For InBi (Immm), the strain along [100] under uniaxial stress giving a volume per atom of 28.94 Å³ (within 0.02 Å³) is determined by a series of PBEsol runs in VASP. No settings other than -1, -0.5, 0, +0.5 and +1 % were considered in the runs.

Starting at 0 %, a value of 29.02 Å³ is obtained. So far the value is too high. -1 % is tried next, since stretching a crystal usually gives it more volume. It gives 28.84 Å³. A straight line through the last two runs reaches the target at about -0.44 %. The nearest available setting, -0.5 %, gives 28.93 Å³. This is within the tolerance, and the search is ended.